Adjusting the share of Se replaced by S to reach a target electron affinity in HfSe2 (single layer)

In this example, the share of Se replaced by S is sought at which the electron affinity of HfSe2 (single layer) reaches 5.043 eV, within 0.008 eV. The question is answered by calculations with PBEsol in GPAW. It should be kept in mind that runs are possible at 0, 16.7, 66.7, 83.3 and 100 % and at no other settings.

First, the calculation is run at 66.7 %, giving 5.152 eV. So far the value is too high. One run is not enough to show which way to go, so the calculation is repeated at 16.7 %, giving 5.062 eV. A straight line through the last two runs reaches the target at about 6 %. The nearest setting available is 0 %, where 5.040 eV is obtained. The result is close enough to the target, 5.043 eV, and no further runs are needed. In total, three runs were made.